On the biaxial strain in the (001) plane required for a given density of Ba2HfTiO6 (Pmm2)

The aim is to find the biaxial strain in the (001) plane at which the density of Ba2HfTiO6 (Pmm2) equals 7.390 g/cm³, within a tolerance of 0.009 g/cm³. The calculations use PET-OMAD-S in UPET 0.3.1. The set of settings at which calculations were possible is limited to -1, -0.5, 0, +0.5 and +1 %.

At 0 %, the initial run yields 7.297 g/cm³. The search has so far produced a value that is too low. As stretching a crystal usually lowers its density, the next run is made at -0.5 %, which returns 7.344 g/cm³. On a linear estimate from the last two points, the target should be reached at roughly -0.99 %. At -1 %, the nearest setting available, the calculation gives 7.390 g/cm³. The target is thus reached within the tolerance, and the search ends here.